Question: at which biaxial strain in the (100) plane does Pb2TeS (Pmm2) reach a minimum direct gap of 0.146 eV, to within 0.010 eV? The answer comes from PBEsol calculations run in ABINIT 10.8.3. Runs exist for -3, -1.5, 0, +1.5 and +3 % and for no other settings.

The search begins at 0 %, with a result of 0.337 eV. That is too high, and one run doesn't show which way to go, so a second run follows at +1.5 %. It gives 0.414 eV.

A straight line through the last two runs reaches the target at about −3.7 %. The nearest available setting is −3 %, which gives 0.152 eV. That counts as a match for the target, and the search ends here after three runs.